For 13 crystals of space group R-3m, LAK calculations in VASP determine the band gap one crystal at a time until one matches 1.01 eV within 0.08 eV.

Each candidate already has a formation energy from earlier calculations. The table collects these values.

```
candidate,formation energy (eV/atom)
In3BN4,0.609
ZnPbS2,-0.680
Li3In2,-0.340
Sc2InB2N5,-0.013
WMoO6,-2.211
TaCuN2,-0.778
Zr2AlB6,-0.625
NaCoO2,-1.735
CuIr,0.047
Y6ScInN8,-1.666
Zr2Nb2CN3,-1.246
HfGeO4,-2.448
TiNbSi2,-0.296
```

Earlier results for crystals of space group R-3m show that those with a higher formation energy mostly have a smaller band gap. This guides the choice among the candidates. Sc2InB2N5 comes first and gives a band gap of 0.87 eV. To raise the value, the next candidate is TiNbSi2, with a lower formation energy of −0.296 eV/atom. It gives 0.00 eV. The rule of thumb fails for TiNbSi2, whose result moves away from the target. Other factors besides the formation energy matter. Since the value is too low, we move to a lower formation energy and calculate Y6ScInN8 (−1.666 eV/atom), which yields 1.01 eV. This crystal meets the target, and the search ends.